### Crystals of space group C2/m that contain oxygen with a desired transverse speed of sound

Which of 10 crystals of space group C2/m that contain oxygen has a transverse speed of sound of 5.02 km/s, within 0.10 km/s? We calculate the transverse speed of sound one candidate at a time with PBE in VASP 6.6.1. Already known for all candidates is the mean atomic mass, shown below.

```
candidate  mean atomic mass (u)
ZnSiO3                    28.29
ScAlCu2O4                 32.88
NaNiO2                    28.42
MgSiO3                    20.08
Ba2TaBiO6                 76.06
MnCdO2                    49.84
Mg4SiGeO8                 23.28
MgHfO3                    50.16
Mg4ZnO5                   24.26
Mg3Zn2O5                  28.37
```

Guided by earlier results, in which crystals of space group C2/m that contain oxygen with a higher mean atomic mass mostly show a lower transverse speed of sound, the search proceeds accordingly.

For ZnSiO3, the first candidate, the transverse speed of sound is 3.55 km/s. Too low. A lower mean atomic mass is needed, so Mg4SiGeO8 (mean atomic mass 23.28 u) is calculated, giving 4.64 km/s. A linear estimate places the target near a mean atomic mass of 21.53 u. The closest remaining candidate, MgSiO3 at 20.08 u, yields 4.96 km/s. The search stops here: this is the crystal sought.